# Setting biaxial strain in the (0001) plane so that AlAuTe2 (P3m1) has the wanted volume per atom

This search concerns AlAuTe2 (P3m1): which biaxial strain in the (0001) plane gives a volume per atom of 30.75 Å³, within 0.07 Å³? Each run is a MACE-MPA-0 calculation in MACE. Only the settings -3.6, -2.4, -1.2 and 0 % are available, so the search is limited to these values.

We start at 0 % and get 31.80 Å³. The current value is too high. From physics, stretching a crystal usually gives it more volume. That points us to -2.4 %, and the run gives 30.79 Å³. That result is close enough to the target of 30.75 Å³, and we stop after two runs.